### Finding a crystal with a target volume per atom among crystals of space group C2/m

Candidate by candidate, vdW-DF-C09 calculations in SIESTA test 16 crystals of space group C2/m for a volume per atom within 0.800 Å³ of 14.453 Å³. We already know the mean atomic mass for all candidates. Here are the values.

| candidate | mean atomic mass (u) |
|---|---|
| ZrHf2S6 | 71 |
| K4AgAuSb2 | 88 |
| NaAgO2 | 41 |
| BaSi2 | 64 |
| Hf2SiGeO8 | 49 |
| ZrHf2Se2S4 | 82 |
| PSeS | 47 |
| Zr2Al2O7 | 32 |
| BiSbTe3 | 143 |
| Ca3V2O8 | 27 |
| Ga4Ni3 | 65 |
| CdSn3S4 | 75 |
| YNbO4 | 41 |
| CoNi3Si8 | 38 |
| AgBiCl4 | 76 |
| InSbSe3 | 95 |

Among crystals of space group C2/m, a higher mean atomic mass mostly goes with a larger volume per atom, according to earlier results. The search uses this to pick its next candidate.

The first candidate is K4AgAuSb2, and its volume per atom comes out at 31.684 Å³. Since the value lies above the target, we choose Ca3V2O8 for its lower mean atomic mass, 27 u. Its result is 12.627 Å³. A straight line through the last two results puts the target at a mean atomic mass of about 33 u. Of the remaining candidates, Zr2Al2O7 comes nearest with 32 u, and it gives 12.193 Å³. The result for Zr2Al2O7 moves away from the target, against the rule of thumb, so the mean atomic mass is not all that counts. The search continues. To raise the value, we try YNbO4, with a mean atomic mass of 41 u, which is higher. It returns 15.202 Å³. The result meets the target of 14.453 Å³, so this crystal is the answer.